Finding the strain along [001] under uniaxial stress at which TiO2 (P4_2/mnm) reaches a target electronic permittivity

The question here is at which strain along [001] under uniaxial stress the electronic permittivity of TiO2 (P4_2/mnm) reaches 7.958, within 0.010. Calculations with PBEsol in VASP are used to answer it. Only the settings -1, 0, +1 and +2 % were available for the runs.

A first run is made at −1 % and gives 7.893. Because the opening run already used the outermost setting and came out too low, the search could move in one direction only. The next run used +1 %, with the result 8.028. Linear estimation from the last two runs gives about 0.0 %. Of the available settings, 0 % lies nearest, and it yields 7.957. Here the tolerance is met, and the search stops after three runs in total.

All of the runs described so far are summarised below, in the sequence in which they were performed.

```
strain (%),electronic relative permittivity
-1,7.893
1,8.028
0,7.957
```